This search runs through 11 crystals of two elements, one calculation at a time, until one has a mean nearest-neighbour distance of 2.4076 Å, within 0.0300 Å. All calculations use PET-OMAD-S in UPET 0.3.1. We already know the mean atomic mass of all candidates. The table lists it.

| candidate | mean atomic mass (u) |
|---|---|
| Si5Ge (C2/m) | 36 |
| Hg3Sb2 (Pn-3m) | 169 |
| RbO2 (I4/mmm) | 39 |
| ZrC (zinc blende) | 52 |
| RuSe2 (Pnnm) | 86 |
| SiGe2 (Imm2) | 58 |
| Mo3Sb2 (R-3m) | 106 |
| Nb3Os (Pm-3n) | 117 |
| GeSn (Pmma) | 96 |
| LuMg3 (Cu3Au type) | 62 |
| In6Se7 (P2_1/m) | 96 |

Among crystals of two elements, a higher mean atomic mass has mostly gone together with a larger mean nearest-neighbour distance in earlier results, and the search makes use of this.

1. Starting with RbO2, we find a mean nearest-neighbour distance of 1.8022 Å.
2. The result is below the target. Turning to a crystal with a higher mean atomic mass, we pick Mo3Sb2 (106 u) and get 2.7332 Å.
3. Joining the last two results with a straight line points to a mean atomic mass near 83 u. The closest remaining candidate is RuSe2, at 86 u, which yields 2.4370 Å.

The value now falls within the accepted range around the target, so this is the crystal the search was after.